### Screening crystals of three elements by minimum direct gap

The aim is to find, among 14 crystals of three elements, one with a minimum direct gap of 6.296 eV to within 0.200 eV. Each candidate was calculated in turn with HSE06 in VASP 6.6.1. The geometries used here come from an earlier relaxation with PBEsol.

The mean atomic mass is already known for each candidate:

```
candidate     structure  mean atomic mass (u)
Cu2GeSe3             Cc                 72.77
Mg3AsP             Cmme                 35.76
LaTaO4             Cmmm                 63.98
HfAlAu     half-Heusler                134.15
NaTaS3              R3c                 60.02
ZnCdSe2              Cm                 83.93
NbCu3Se4          P-43m                 74.93
RbBF4              Cmcm                 28.71
HfPbO3             P4mm                 86.74
Li2BrCl            P3m1                 32.31
SiGe3O8            Cmmm                 31.16
IClO                R-3                 59.45
CsAlO2            Fd-3m                 47.97
Rb2PdCl4         P4/mmm                 59.88
```

For crystals of three elements, earlier results show that a higher mean atomic mass mostly goes with a smaller minimum direct gap. The choice of candidate follows this. We began with Cu2GeSe3, which gives 0.433 eV. The result is below the target, so we moved to RbBF4, whose mean atomic mass is lower at 28.71 u. It gives 9.807 eV. Linearly, the target should lie at a mean atomic mass of about 45.21 u. The nearest remaining crystal is CsAlO2 (47.97 u), which gives 6.175 eV. CsAlO2 meets the target with 6.175 eV, after three runs.